This search covers 11 crystals of four elements. The aim is a Young's modulus of 199.66 GPa, within 4.00 GPa, calculated with SevenNet-0 in SevenNet, one crystal after another. Earlier calculations supply the mean nearest-neighbour distance of the candidates. They appear in the following table.

```
candidate    structure  mean nearest-neighbour distance (Å)
HfTiPb2O6       P4/mmm                                 2.17
MnAl4CoNi4        P4mm                                 2.48
ZrHfW2Mo2         Imm2                                 2.84
ZrCoRuSi2        I-4m2                                 2.45
HfGeSO2         P4/mmm                                 2.30
Zr4AlGaC2        P-6m2                                 2.49
Cd2Hg2Te3Se       Pmm2                                 2.80
HfSi3Ge2N8          C2                                 1.78
TiRu2GeO8         Immm                                 1.94
ScGa2InO6           P1                                 1.95
MnFeCoNi5         Pmmm                                 2.46
```

For crystals of four elements, earlier results link a larger mean nearest-neighbour distance to a lower Young's modulus in most cases. That guides which candidate comes next. First candidate: ScGa2InO6. Its Young's modulus comes out at 92.62 GPa. That is too low, so we move to a crystal with a smaller mean nearest-neighbour distance: HfSi3Ge2N8, at 1.78 Å. It gives 198.15 GPa. That matches 199.66 GPa, and the search ends with this crystal after two runs.